## Selection from crystals of space group P3m1 on the basis of maximum zone-centre phonon frequency without LO shift

Which of 10 crystals of space group P3m1 has a maximum zone-centre phonon frequency without LO shift of 1172.8 cm⁻¹, within 40.0 cm⁻¹? Candidates are calculated one by one, using r2SCAN in VASP 6.6.1. Values of mean nearest-neighbour distance from earlier calculations are available for all candidates and are given here.

```
candidate   mean nearest-neighbour distance (Å)
Cd3HgTeSe3                               2.6884
Cd3HgS4                                  2.5513
Ga2SbAs                                  2.5125
NbGe2B                                   2.2699
Mg2TeSe                                  2.6305
SiSn2                                    2.6382
MgCd3TeSe3                               2.6497
ScIn2BN4                                 1.9271
In2SbAs                                  2.6996
SrGaSnH                                  2.1760
```

In crystals of space group P3m1, earlier calculations show the maximum zone-centre phonon frequency without LO shift tending to be lower when the mean nearest-neighbour distance is larger. Candidates are chosen with this in mind.

NbGe2B was calculated first and gives 538.5 cm⁻¹.

This is below the target, so a crystal with a smaller mean nearest-neighbour distance was chosen next: ScIn2BN4, whose mean nearest-neighbour distance is 1.9271 Å. It gives 1150.7 cm⁻¹.

This crystal fits the target, and the search stops here.